At what pressure does SrO (rock salt) get a density of 5.123 g/cm³, within 0.040 g/cm³? Calculations with PET-OMat-S in UPET 0.3.1 answer that. The available runs are at 0, 4, 8, 12 and 16 GPa, and computing at any other setting was not possible.

First try: 12 GPa, which gives 5.462 g/cm³. So far the result is too high, and pressure raises the density. That points to 4 GPa, and running it gave 5.101 g/cm³. With that, the target is met within tolerance and no further runs are needed.